This search aims to find which of 13 crystals that contain aluminium reaches a band gap of 1.36 eV, to within 0.20 eV. The calculations use r2SCAN in GPAW 26.7.0, one crystal after another. These calculations started from structures already relaxed with PBEsol. The following table gives the known mean atomic mass for every candidate.

```
candidate      structure  mean atomic mass (u)
Nb3Al2W3             R32                 110.5
AlInAu2S4         P222_1                  83.0
Al4Sb3As           P-43m                  68.5
Al3Cu               Cmmm                  36.1
AlBN2                 C2                  16.5
AlBN2             Pmn2_1                  16.5
AlGaSbAs            Pmm2                  73.3
Al2CoCu           P4/mmm                  44.1
Al3SbAs2            Imm2                  58.8
Al3GaIn2As3P3         Cm                  58.2
AlGa2InO6             Cm                  37.7
Al2CoRu           P4/mmm                  53.5
Al4CO4            Cmc2_1                  20.4
```

The choice is guided by a trend seen in earlier results for crystals that contain aluminium: those with a higher mean atomic mass mostly have a smaller band gap.

For Al3GaIn2As3P3, the first crystal tried, the result is 1.77 eV.

That is too high, so the next candidate should have a higher mean atomic mass: Al4Sb3As, with 68.5 u. It gives 1.16 eV.

The result sits close enough to the target to settle the matter, and the search ends with this crystal after two runs.